This entry records a search among 8 crystals of space group P6_422 for one with a density of 3.504 g/cm³, within 0.100 g/cm³. Candidates are calculated one after another with r2SCAN, using GPAW 26.7.0. Each candidate's mean atomic mass is available beforehand and is given in the table.

| candidate | mean atomic mass (u) |
|---|---|
| NbSi2 | 50 |
| ZnTe | 96 |
| VSi2 | 36 |
| SnO2 | 50 |
| CrSi2 | 36 |
| CO2 | 15 |
| TaIr2 | 188 |
| GeO2 | 35 |

The choice is guided by earlier results for crystals of space group P6_422: in these, the density is mostly higher where the mean atomic mass is higher. The search starts with NbSi2, which gives 5.657 g/cm³. As the result is too high, the search moves to a lower mean atomic mass, choosing GeO2 (35 u). This gives 3.508 g/cm³. The search is complete after two runs, as this is the crystal sought.